Our goal is a crystal with a transverse speed of sound of 2.32 km/s, within 0.07 km/s, chosen from 10 crystals that contain gallium. The calculations use SevenNet-0 in SevenNet, and we run them for one candidate at a time.

The table below lists the mean nearest-neighbour distance of each candidate, known from earlier calculations.

```
candidate     structure  mean nearest-neighbour distance (Å)
Al2GaInO6           R32                                 1.95
YScGaN3            Imm2                                 2.22
YGaN2              R-3m                                 2.27
Ga2Se2S              Cm                                 2.38
Al2GaAs3           P3m1                                 2.48
Sc2GaInO6         P-6m2                                 2.06
Sc2GaInO6            R3                                 2.04
Sc2GaSbTe5Se         Pm                                 2.81
LiGaS2            I-42d                                 2.34
La2AlGaO6           R-3                                 2.04
```

Among crystals that contain gallium, a larger mean nearest-neighbour distance mostly goes together with a lower transverse speed of sound, as earlier results show. This gives us a useful hint for choosing the next candidate. First we take YGaN2, for which the transverse speed of sound is 2.24 km/s. Too low. So the next pick has a smaller mean nearest-neighbour distance. Sc2GaInO6 (P-6m2), with 2.06 Å, gives 3.50 km/s. If we draw a straight line through the last two results, it reaches the target at a mean nearest-neighbour distance of roughly 2.26 Å. The closest remaining candidate is YScGaN3 (2.22 Å), which gives 3.42 km/s. Here the search stops without a result. If we follow the rule that guided it and look at the values gathered so far, the mean nearest-neighbour distance we are after should be between 2.22 Å and 2.27 Å. No untried candidate sits inside those bounds. Of all the crystals we computed in three runs, YGaN2 came closest, with a value of 2.24 km/s.